Target: a density of states near the Fermi level of 0.446 states/eV per atom for CuSe2 (Pnnm), within 0.008 states/eV per atom. Parameter: thickness of a film with (100) faces. Method: PBEsol in GPAW 26.7.0. Only the settings 7.5, 10, 12.5 and 15 Å can be run.

A first calculation at 7.5 Å yields 0.595 states/eV per atom.

Because the first run was made at an end setting and gave a value above the target, the search can continue on one side only. The next run uses 10 Å and gives 0.565 states/eV per atom.

Continuing in the same direction, a run at 12.5 Å gives 0.464 states/eV per atom.

The change was in the right direction but too small. A run further on, at 15 Å, yields 0.444 states/eV per atom.

The result is within the tolerance, so no further runs are needed. Total: four runs.